### Search for a target density among crystals of space group C2/m that contain tin

The aim is to find, among 16 crystals of space group C2/m that contain tin, one with a density of 9.006 g/cm³ within 0.200 g/cm³. Candidates are calculated one after the other with PBEsol in VASP.

The table below gives the known mean atomic mass of every candidate.

| candidate | mean atomic mass (u) |
|---|---|
| SnPb5Te6 | 160.03 |
| Na4AlAgSn2 | 58.03 |
| SiSnC | 52.94 |
| Sr2RuSnO6 | 49.10 |
| K4AlAgSn2 | 66.08 |
| MgAl4SnO8 | 27.07 |
| Ag2Pd3Sn | 108.95 |
| Si6GeSnO16 | 25.66 |
| GeSnSeS3 | 61.08 |
| Zn2Sn3O8 | 47.30 |
| ZrTi2SnS8 | 46.85 |
| Li4AlAgSn2 | 50.00 |
| PtSn3Se4S4 | 82.94 |
| GeSn3 | 107.19 |
| Cu2AgSn2 | 94.48 |
| RuSnPb2O6 | 73.02 |

For crystals of space group C2/m that contain tin, earlier results indicate that the density is mostly higher where the mean atomic mass is higher. The choice of candidates follows this. A first calculation for MgAl4SnO8 gives 4.261 g/cm³. Being below the target, this calls for a higher mean atomic mass. Cu2AgSn2, at 94.48 u, gives 8.888 g/cm³. This result lies within the tolerance, so this crystal is the one looked for.